Which pressure gives Ta3Nb5N8 (Pm) a density of 11.677 g/cm³? A result within 0.030 g/cm³ counts as a hit. Runs are made with PET-OMAD-S in UPET 0.3.1. The runs are limited to 0, 4, 8 and 16 GPa.

We begin with 0 GPa. This gives 11.125 g/cm³. The result so far is too low. We know that pressure raises the density. So the next run uses 8 GPa. It gives 11.412 g/cm³.

By a straight line through the last two points, the target lies at about 15.4 GPa. We run at 16 GPa, the nearest setting. This gives 11.675 g/cm³. This result matches 11.677 g/cm³ within the tolerance. So the search is complete.

Every run from this section appears in the following table. The rows follow the order of the runs.

| pressure (GPa) | density (g/cm³) |
|---|---|
| 0 | 11.125 |
| 8 | 11.412 |
| 16 | 11.675 |